We wanted to find the biaxial strain in the (100) plane at which the density of B3PN2 (Imm2) came to 3.275 g/cm³, within 0.010 g/cm³, and answered this with r2SCAN calculations in VASP. Only 0, +1.2, +2.4 and +3.6 % were open to calculation, so the answer had to be chosen from among these values.

We began at +3.6 % and obtained 3.078 g/cm³.

At this stage the value was too low. It is known that stretching a crystal usually lowers its density. The search therefore continued with +2.4 %, and the result was 3.143 g/cm³.

From the last two runs, a linear estimate put the target at about 0.0 %. The nearest setting we could use was 0 %. It gave 3.276 g/cm³.

The result was close enough to 3.275 g/cm³, within the tolerance, and the search stopped here.